Exercise: choosing among crystals of four elements by mean nearest-neighbour distance

Among 15 crystals of four elements, we seek a mean nearest-neighbour distance of 2.7063 Å, within 0.0100 Å. Each trial is one PBE+D3(BJ) calculation in VASP. Each candidate's mean atomic mass is available from the start:

```
candidate           mean atomic mass (u)
WMo3Se2S6 (Pm)                        68
NbV2ReS8 (P3m1)                       53
Ga2In2SeS3 (P3m1)                     68
TaWTe3Se (Pm)                        138
Al2GaInN4 (Pmm2)                      37
Hf3TiSe7S (Cm)                        97
MgZnBr3Cl (P-1)                       61
TiNb2Se2S4 (P-3m1)                    58
TiW2MoSe8 (Pmm2)                      95
HfVSe3S (Pm)                          83
SiGe2Pb3Cl18 (R32)                    60
Zn2Sn2Te3Se3 (Cm)                     99
Hf3PtSe5S3 (P3m1)                    102
Ca6As3Br2Cl (P31m)                    55
ReMo3Se4S4 (Pm)                       77
```

Guide: in earlier results for crystals of four elements, the mean nearest-neighbour distance is mostly larger where the mean atomic mass is higher.

We start with Zn2Sn2Te3Se3: 2.6036 Å.

The result is below the target, so we move to a higher mean atomic mass and take Hf3PtSe5S3, at 102 u. Result: 2.5633 Å.

The result for Hf3PtSe5S3 moved away from the target, against the rule of thumb, so mean atomic mass is not all that counts. The search goes on. Since the value is too low, TaWTe3Se follows, its mean atomic mass being higher at 138 u. It yields 2.7073 Å.

This is the one looked for. It agrees with 2.7063 Å within the tolerance.